The lattice parameter a of KScSn2O6 (Amm2) was to be brought to 7.917 Å, within 0.010 Å, by choosing the pressure. Each run used LDA in VASP. Runs were possible only at 0, 4, 8 and 16 GPa.

Run 1 was made at 0 GPa and gave 7.991 Å. It is known that pressure usually shortens the lattice parameters. Because the current value was too high, 8 GPa was chosen next. It gave 7.889 Å. The last two results, joined by a straight line, pointed to about 5.8 GPa. The nearest setting was 4 GPa, which gave 7.938 Å. Results for the neighbouring settings 4 GPa and 8 GPa fell on either side of 7.917 Å, both outside the tolerance, so no setting was found. Interpolating linearly gave about 5.7 GPa. The closest run was 4 GPa, with 7.938 Å.